The question was at which biaxial strain in its plane the mean nearest-neighbour distance of InTe (single layer) reached 2.787 Å, within 0.001 Å. We answered it with LDA calculations in CP2K. The available settings were -2, -1, 0, +1 and +2 %. No others could be used.

The search began at 0 %, which gave 2.781 Å. So far the result was too low. It is known that stretching a crystal usually moves its atoms apart. That pointed to +2 % as the next setting. The run gave 2.794 Å.

A straight line through the last two runs reached the target at about +0.9 %. The nearest available setting was +1 %. It gave 2.787 Å. That fell within the tolerance. No further run was needed.